Point defects in crystals that contain gallium with a chosen maximum gap near the Fermi level

We search 9 point defects in crystals that contain gallium for a maximum gap near the Fermi level of 1.0 eV, within 0.1 eV. The calculations use r2SCAN in VASP. One candidate is done at a time.

The table lists the change in volume per atom of each candidate. The values come from earlier calculations.

```
candidate   crystal structure                      defect  change in volume (%)
Zn2Al3GaO8               R-3m  In-doped, cell of 28 atoms                 3.914
AlGa3P4                    Cm  Si-doped, cell of 32 atoms                 0.654
GaAlAs2                  P3m1  Mg-doped, cell of 36 atoms                 0.819
Al2GaInN4                 I-4  Zn-doped, cell of 32 atoms                 0.956
Al2GaAs3                 P3m1  Mg-doped, cell of 24 atoms                 1.295
Al4Ga2AsP5                 Cm  Sn-doped, cell of 36 atoms                 1.074
Al5GaN6                    R3                     16.7% C                 3.092
AlGaAsP                   R3m  Fe-doped, cell of 28 atoms                −0.128
ScGaInN3                 P3m1                     8.33% O                 0.686
```

Among point defects in crystals that contain gallium, earlier results link the two properties. When the change in volume per atom is larger, the maximum gap near the Fermi level is mostly larger. The choice follows this.

Start with In-doped Zn2Al3GaO8. Result: 3.4 eV. The last result is too high. So a crystal with a smaller change in volume per atom is next: Si-doped AlGa3P4, with 0.654 %. It gives 1.7 eV. Too high. Next comes a crystal with a smaller change in volume per atom, Fe-doped AlGaAsP (−0.128 %). Result: 0.5 eV. The search ends without a match. The results so far and the search rule place the wanted change in volume per atom between −0.128 % and 0.654 %. No untried candidate has a change in volume per atom in that range. The closest result was that of Fe-doped AlGaAsP, at 0.5 eV.